# ScTe (NiAs type): locating the strain along [0001] under uniaxial stress that yields a chosen density of states near the Fermi level

Target for this series: a density of states near the Fermi level of 0.737 states/eV per atom for ScTe (NiAs type), within 0.003 states/eV per atom, by adjusting the strain along [0001] under uniaxial stress. Calculations are done with PBE in Elk 10.4.9. The structures used here are those obtained from a relaxation with PBEsol. Only the settings -2.4, -1.2, 0, +1.2 and +2.4 % were available for the calculations.

At 0 %, the result was 0.762 states/eV per atom. As the value is too high and the direction is not yet known, a second point was calculated at +1.2 %. The result was 0.793 states/eV per atom. A linear estimate from the last two results places the target near -1.0 %. The run at -1.2 %, the closest setting available, gave 0.743 states/eV per atom.

Since the last step did not go far enough, -2.4 % was tried next. The result was 0.736 states/eV per atom. The target is thus met within the tolerance, and the search concludes. Exactly 0.737 states/eV per atom would correspond to approximately -2.23 %, by interpolation between the runs.